Screening band gaps of crystals that contain chlorine

Goal: find, among 11 crystals that contain chlorine, a crystal whose band gap is 1.500 eV within 0.200 eV. Calculations use r2SCAN in GPAW 26.7.0, one candidate at a time. Formation energies for each candidate, from earlier calculations:

```
candidate                   formation energy (eV/atom)
NaSr2SiCl (P4mm)                                 -0.87
CsZnCl3 (cubic perovskite)                       -1.73
PbCl2 (Pnma)                                     -1.39
LiCl (rock salt)                                 -2.06
Cs2LiLuCl6 (R-3m)                                -2.44
Cs2PbClF6 (Fm-3m)                                -2.19
NaCl (rock salt)                                 -2.09
CsSrCl3 (cubic perovskite)                       -2.62
Cs2ZrPCl (P-6m2)                                 -0.99
Li2BrCl (Fd-3m)                                  -1.94
ZrBN2Cl (I-4m2)                                  -1.36
```

For crystals that contain chlorine, past results show a higher formation energy usually together with a smaller band gap. Candidates are picked accordingly. For NaCl, the first candidate, the calculated band gap is 6.000 eV. Above target, so the next pick is Cs2ZrPCl, whose formation energy, -0.99 eV/atom, is higher. Result: 0.000 eV. The linear estimate from the last two results is a formation energy of about -1.26 eV/atom. Of the crystals left, ZrBN2Cl, at -1.36 eV/atom, is nearest, and it gives 2.977 eV. Ending the search at this point. The runs made so far, read together with the search rule, place the formation energy of the wanted crystal between -1.36 eV/atom and -0.99 eV/atom. No candidate left untried has a formation energy in that interval. The nearest we came was ZrBN2Cl's value of 2.977 eV.